## Determination of the biaxial strain in the (100) plane that sets the mean nearest-neighbour distance of SiGe3 (C2/m)

Target: a mean nearest-neighbour distance of 2.408 Å for SiGe3 (C2/m), within 0.002 Å. Variable: biaxial strain in the (100) plane. Method: PBEsol in GPAW. Only the settings -1.6, -0.8, 0, +0.8 and +1.6 % are accessible to the calculations.

At 0 %, the first calculation yields 2.399 Å. With the result too low, the search turns to the side indicated by physics: stretching a crystal usually moves its atoms apart. Accordingly, +0.8 % is run next and returns 2.409 Å. This meets the target of 2.408 Å within the tolerance, and the search is complete after two runs. Interpolated between the calculated points, exactly 2.408 Å lies at about +0.720 %.